A volume per atom of 27.34 Å³ is wanted, within 0.70 Å³. The candidates are 12 crystals of space group C2/m. Each is calculated in turn, with PET-MAD-S 1.6 in UPET.

The candidates are listed below, with their known mean atomic mass.

\begin{tabular}{lr}
\hline
candidate & mean atomic mass (u) \\
\hline
Si3GeO8 & 24 \\
SrHfRu4Si4 & 78 \\
Cu3Ag & 75 \\
WMo5N6 & 62 \\
Zr2Hf3N5 & 79 \\
SiSn3Se8 & 85 \\
Zr4Hf3N7 & 71 \\
Sn2Te5 & 125 \\
Ga2O3 & 37 \\
Sn5PbSe6 & 106 \\
WMoSi4 & 65 \\
ZrTiSi4 & 42 \\
\hline
\end{tabular}

The choice is guided by earlier results for crystals of space group C2/m. In these, a higher mean atomic mass mostly went with a larger volume per atom.

First, Sn2Te5 is calculated. The result is 36.52 Å³. The value is too high. The next candidate, SiSn3Se8, has a lower mean atomic mass (85 u). For it, 25.41 Å³ is obtained. The result is too low. A higher mean atomic mass is therefore sought. Sn5PbSe6 is chosen (106 u), and it gives 27.80 Å³. With this crystal, the search is complete after three runs.